The question here is which of 13 films with (100) faces reaches an ionisation energy of 5.46 eV, give or take 0.09 eV. We calculated the ionisation energy one candidate at a time, using WC in SIESTA. For the crystal structures we relied on a previous relaxation done with PBEsol.

From earlier calculations we already know the band gap for every candidate. These values are shown here:

| candidate | crystal structure | film | band gap (eV) |
|---|---|---|---|
| AgAuS(100) | Cmcm | 6.7 Å | 1.068 |
| Al2O3(100) | C2/m | 17.2 Å | 4.237 |
| MgSiO3(100) | C2/m | 15.5 Å | 3.172 |
| Si5Ge(100) | Imm2 | 7.7 Å, H-capped | 1.106 |
| Cd3Te2Se(100) | Imm2 | 4.5 Å | 2.253 |
| TiCrO4(100) | Pmn2_1 | 5.8 Å | 0.271 |
| GaIn4Sb5(100) | Imm2 | 9.1 Å | 0.740 |
| BiSbSe3(100) | Pnma | 17.4 Å | 0.972 |
| Y2O3(100) | – | 11 Å, O at the surface | 3.646 |
| HfO2(100) | Pca2_1 | 10.4 Å | 4.063 |
| Ga3Sb2As(100) | Imm2 | 4.2 Å | 1.197 |
| ZnCd2SeS2(100) | Imm2 | 4.1 Å | 2.504 |
| MgGeO3(100) | C2/m | 21.3 Å | 1.929 |

Earlier results for films with (100) faces show that those with a larger band gap mostly have a higher ionisation energy. We used this to guide which candidate to try.

For GaIn4Sb5(100), our first candidate, we get an ionisation energy of 4.47 eV. This is too low, so next we tried a crystal with a larger band gap: Cd3Te2Se(100), whose band gap is 2.253 eV. It gives 5.53 eV. So the answer is Cd3Te2Se(100), with a value of 5.53 eV. Getting there took two runs.